Among 10 crystals that contain cadmium, the one with an elastic constant C13 of 49.2 GPa, within 0.7 GPa, was sought. The elastic constant C13 was calculated for one candidate at a time with Stillinger-Weber in LAMMPS. The following table gives the volume per atom of the candidates, taken from earlier calculations.

```
candidate            volume per atom (Å³)
ZnCd7Se8 (P3m1)                     26.99
Zn5CdTeS5 (P3m1)                    22.03
Cd5TeSeS3 (R3m)                     27.04
Cd7SeS6 (R3m)                       25.23
Cd6TeSeS4 (P3m1)                    26.66
Zn3CdTe2SeS (P3m1)                  25.89
ZnCdSe2 (P3m1)                      25.08
Zn3Cd5SeS7 (P3m1)                   23.13
Zn3CdTe2Se2 (P-4m2)                 26.70
Zn2CdHg3Se6 (P3m1)                  26.10
```

The selection was guided by earlier results for crystals that contain cadmium, in which a larger volume per atom is mostly accompanied by a lower elastic constant C13. The first candidate is ZnCd7Se8, whose elastic constant C13 was calculated as 30.8 GPa. As the value fell short of the target, ZnCdSe2, whose volume per atom is smaller at 25.08 Å³, was calculated next and gave 34.6 GPa. Too low a result led to the choice of a crystal with a smaller volume per atom, namely Zn3Cd5SeS7 (23.13 Å³), which yielded 42.8 GPa. A crystal with a smaller volume per atom was needed after this low value, and Zn5CdTeS5, at 22.03 Å³, was calculated, giving 68.9 GPa. A volume per atom between 22.03 Å³ and 23.13 Å³ was indicated for the wanted crystal by the results obtained so far and by the rule that guided the search. No remaining candidate has a volume per atom within that range, and the search was concluded with no crystal found after four runs. The closest value among the crystals examined was 42.8 GPa, for Zn3Cd5SeS7.